Among 9 crystals that contain lithium, one is sought whose density is 7.10 g/cm³, within 0.20 g/cm³. Each candidate is calculated in turn, using PBEsol in Quantum ESPRESSO 7.5. The following table gives the mean atomic mass of every candidate. This property is known in advance.

```
candidate   structure  mean atomic mass (u)
CaLi9Co2       P6/mmm                  18.4
Li3Fe3PdO8       R-3m                  28.2
Li3InSe2         Cmme                  48.9
Li4CdAu2Sn        R3m                  81.6
NaLi2CuO2        I4mm                  22.1
LiAuPbN2        P-4m2                  87.8
Li3TaO4        I4/mmm                  33.2
Na3LiO2         Pn-3m                  18.0
Li4IN            R-3m                  28.1
```

Earlier results for crystals that contain lithium show that those with a higher mean atomic mass mostly have a higher density. This guides the choice. The first calculation is for Na3LiO2. Its density is 2.31 g/cm³. This lies below the target. A crystal with a higher mean atomic mass is tried next: Li3InSe2, at 48.9 u. The result is 2.79 g/cm³. The value is too low. So the search moves to a higher mean atomic mass. The next candidate is LiAuPbN2 (87.8 u), which gives 9.87 g/cm³. This is too high. So the next candidate should have a lower mean atomic mass. It is Li4CdAu2Sn, with a mean atomic mass of 81.6 u. It gives 8.20 g/cm³. No crystal met the target. The search rule and the computed values together suggest a mean atomic mass of 48.9 u to 81.6 u. Every untried candidate lies outside this range. In total, four runs were made. The closest result was 8.20 g/cm³, obtained for Li4CdAu2Sn.